Screening crystals of space group R3m for a target basal-plane Drude plasma energy

Which of 11 crystals of space group R3m has a basal-plane Drude plasma energy of 3.90 eV, to within 0.08 eV? We calculate the basal-plane Drude plasma energy for one candidate at a time, using r2SCAN in the unnamed code. Before we begin, it helps to look at the Fermi velocity of each candidate, known from earlier calculations.

```
candidate,mean Fermi velocity (×10⁵ m/s)
VWN,3.24
BaNiCu2,4.95
Hf2InC,6.62
HfNbC,4.10
HfTiC,3.25
Nb2AlC,5.22
NbSiC2,3.43
ZrTiC,3.24
ZrHfCN,8.81
Ta2AlC,6.11
V2AlC,3.32
```

For crystals of space group R3m, earlier results suggest that the basal-plane Drude plasma energy is mostly higher where the Fermi velocity is higher. This is our guide in choosing the next candidate. We start with BaNiCu2, whose basal-plane Drude plasma energy comes out as 5.43 eV. Since the value is too high, we look for a lower Fermi velocity. VWN has 3.24 ×10⁵ m/s, and its result is 3.90 eV. This is within the tolerance, so this crystal is the one we were looking for.